The task is to find which of 16 crystals that contain antimony has a mean nearest-neighbour distance of 1.97 Å, within 0.03 Å. The mean nearest-neighbour distance is calculated one candidate at a time with PBEsol in CP2K 2026.2. For each candidate, the mean atomic mass is already known, as listed below.

<table>
<tr><th>candidate</th><th>structure</th><th>mean atomic mass (u)</th></tr>
<tr><td>GeSb2Te2Se2</td><td>Imm2</td><td>104.18</td></tr>
<tr><td>AlIn3Sb2N2</td><td>Pmm2</td><td>80.37</td></tr>
<tr><td>CaCu4Sb12</td><td>Im-3</td><td>103.26</td></tr>
<tr><td>VSbO4</td><td>P4/nbm</td><td>39.45</td></tr>
<tr><td>TiNi2Sb</td><td>P6_3/mmc</td><td>71.75</td></tr>
<tr><td>Al2InSb2As</td><td>P3m1</td><td>81.20</td></tr>
<tr><td>K2TaSbO6</td><td>P4/mmm</td><td>47.69</td></tr>
<tr><td>NiSb2</td><td>Pnnm</td><td>100.74</td></tr>
<tr><td>LaSb</td><td>rock salt</td><td>130.34</td></tr>
<tr><td>WSb2O6</td><td>Aea2</td><td>58.15</td></tr>
<tr><td>AlGa2SbN4</td><td>P-4m2</td><td>43.03</td></tr>
<tr><td>TiNiSb</td><td>half-Heusler</td><td>76.11</td></tr>
<tr><td>In4SbAsP2</td><td>Pmm2</td><td>89.74</td></tr>
<tr><td>AlIn3SbAsP2</td><td>Pmm2</td><td>78.76</td></tr>
<tr><td>Mo3Sb2</td><td>R-3m</td><td>106.27</td></tr>
<tr><td>Ga6SbAs3P2</td><td>P3m1</td><td>68.90</td></tr>
</table>

A helpful pattern from earlier work on crystals that contain antimony is that those with a higher mean atomic mass mostly have a larger mean nearest-neighbour distance. We can use that to decide which candidate to try.

The search begins with AlIn3SbAsP2. Its mean nearest-neighbour distance is 2.54 Å.

That is too high, so the next candidate should have a lower mean atomic mass: VSbO4, with a mean atomic mass of 39.45 u. It gives 1.86 Å.

From a linear estimate based on the last two results, a mean atomic mass of about 45.81 u is needed. Among the remaining crystals K2TaSbO6, at 47.69 u, is nearest to that. It gives 2.16 Å.

A linear estimate from the last two runs gives a mean atomic mass of roughly 42.47 u. The nearest crystal still available is AlGa2SbN4 (43.03 u), with a result of 1.99 Å.

This crystal is the answer, since its result is within the tolerance of the target.